We now ask at which shear strain between [001] and [010] the minimum direct gap of GaAl3As4 (Cm) reaches 1.601 eV, to within 0.008 eV, and we answer this with calculations using HSE06@PBE in GPAW. The starting point for these calculations was a set of structures already relaxed with r2SCAN. In answering this, we are restricted to the settings at which a run can be made, namely 0, +1.5, +3 and +4.5 %.

We begin at 0 %, where the calculation yields 1.763 eV. The first run was made at one end of the range of settings, and its value came out too high. Only settings on one side of it are left to try, so we turn next to +1.5 %, which gives 1.720 eV. A straight line through the last two runs reaches the target at about +5.7 %. The nearest available setting is +4.5 %, which gives 1.602 eV. That falls within the tolerance, so no further runs are needed, and the search is complete after three runs.